For HgCdTe2 (P3m1), the biaxial strain in the (0001) plane is varied until the strain normal to the plane comes to −1.556 % within 0.200 %, with each run calculated by Stillinger-Weber in LAMMPS. Runs are possible only at the following settings: -2, -1, +1 and +2 %.

A first run at −2 % comes out at 1.662 %.
So far the result is too high. It is known that a crystal that is stretched in a plane usually gets thinner across it. Following this, the search moves to −1 % and obtains 0.836 %.
From the last two runs, a straight line puts the target at about +1.9 %. Closest to that is +2 %, with a result of −1.645 %.
Here the result falls within the tolerance around the target −1.556 %, and the search ends.

Listed here, in the order they were made, are all the runs covered in this report.

```
strain (%),normal strain (%)
-2,1.662
-1,0.836
2,-1.645
```